We look for the biaxial strain in the (0001) plane that brings the Poisson's ratio of MgZnO2 (P-6m2) to 0.3622. A deviation of 0.0020 is allowed. The method is PBEsol, in Quantum ESPRESSO. The available settings are -3, -2, -1 and 0 %, and no others.

The calculation at 0 % comes first. It gives 0.3392.

The first value was too low, and it came from an end setting. Only one direction is open. The next run uses -1 % and gives 0.3482.

A straight line through the last two runs reaches the target at about -2.6 %. The nearest available setting is -3 %. It gives 0.3663.

Between -3 % and -1 % the target is crossed. The next setting is -2 %. It gives 0.3569.

No setting meets the target. The settings -3 % and -2 % are neighbours, and 0.3622 lies between their results. Neither is close enough. The nearest is -3 %, which gives 0.3663. Linear interpolation puts the target at about -2.6 %.